The aim was to find the strain along [110] under uniaxial stress at which the transverse strain of ZrHf2TiO8 (I-42m) reached -0.7 %, within 0.1 %. This was done with PET-OMAD-S calculations in UPET 0.3.1. Only the settings -2, -1, +1 and +2 % were available for the runs.

At -2 %, the first run gave 1.0 %. The value so far was too high. Since a crystal that is stretched in one direction usually shrinks across it, the next run used +1 %, which gave -0.5 %. The last step had gone the right way but not far enough, so the next run was made further on, at +2 %. It gave -1.0 %. For +1 % and +2 %, two neighbouring settings, the results enclosed the target of -0.7 % without either coming within the tolerance. I therefore recorded +1 % as the closest, with -0.5 %. Along a straight line between the two results, the target was reached at about +1.4 %.